Aim of this experiment: find, among 12 crystals of space group Cmc2_1, one with a band gap of 2.068 eV (tolerance 0.200 eV). Method: r2SCAN+D3(BJ) in the unnamed code, one candidate after the other.

For each candidate, the formation energy is known from previous calculations, as listed here.

| candidate | formation energy (eV/atom) |
|---|---|
| Ag2SnSeS2 | −0.33 |
| Ga2InN3 | −0.50 |
| AlGaO3 | −2.61 |
| Ge2N2O | −0.69 |
| GaInO3 | −1.92 |
| AlHO2 | −2.52 |
| B3Sb2P | 0.08 |
| Al2InN3 | −1.16 |
| AsNF2 | −1.09 |
| PNF2 | −1.95 |
| GaInSeS2 | −0.83 |
| Ge2As2O | −0.40 |

Previous results for crystals of space group Cmc2_1 suggest a rule we can use here: a higher formation energy mostly comes with a smaller band gap. We pick candidates accordingly.

The first calculation, for Ge2As2O, gives 0.921 eV.

We are below the target and go to a lower formation energy: the calculation for GaInSeS2, with a formation energy of −0.83 eV/atom, yields 1.956 eV.

This crystal is therefore the one we were looking for, and the search ends after two runs.